Step by step: choosing the biaxial strain in the (111) plane for a wanted mean nearest-neighbour distance in GaIn4CuS8 (F-43m)

The task was to find the biaxial strain in the (111) plane that brought the mean nearest-neighbour distance of GaIn4CuS8 (F-43m) to 2.364 Å, within 0.002 Å. Each run was a PET-OMAD-S calculation done in UPET. We restricted ourselves to -2, -1, 0, +1 and +2 %, because no calculations could be carried out at any other setting.

As a starting point we chose +1 %. The result was 2.398 Å. At this point the value was too high. We knew that stretching a crystal usually moves its atoms apart, so we chose -1 % as the next setting, on the side that this pointed to. It gave 2.376 Å. A straight line through the last two runs reached the target at about -2.1 %. The nearest setting available was -2 %, which gave 2.365 Å. This was within the tolerance, so the search stopped here.